ScTaPd6 (P4/mmm): density against strain along [110] under uniaxial stress

Which strain along [110] under uniaxial stress brings the density of ScTaPd6 (P4/mmm) to 11.366 g/cm³? We accept results within 0.010 g/cm³. Each run is done with UPET at the PET-OMat-S level. The list of possible settings is fixed: -3, -1.5, 0, +1.5 and +3 %. Runs at other settings are not possible.

At +3 %, the first calculation gives 11.234 g/cm³. So far the result is too low. From physics, stretching a crystal usually lowers its density. The next setting is chosen on the side this points to. +1.5 % gives 11.300 g/cm³. The last two runs suggest, by a straight line, a setting of about 0.0 %. The closest we can use is 0 %. It gives 11.372 g/cm³. The result falls within the tolerance. The search is done, with three runs in total.